On the share of Al replaced by In required for a given elastic constant C33 of ScAl3O6 (R3)

The aim is to find the share of Al replaced by In at which the elastic constant C33 of ScAl3O6 (R3) equals 310.9 GPa, within a tolerance of 7.0 GPa. The calculations use PBEsol in GPAW. The set of settings at which calculations were possible is limited to 0, 33.3, 66.7 and 100 %.

Calculated at 0 %, the value is 356.8 GPa. A value that is too high at an extreme setting leaves only one direction open. Accordingly, 33.3 % was examined next, and it gave 310.7 GPa. With this result inside the tolerance, the search is complete after two runs.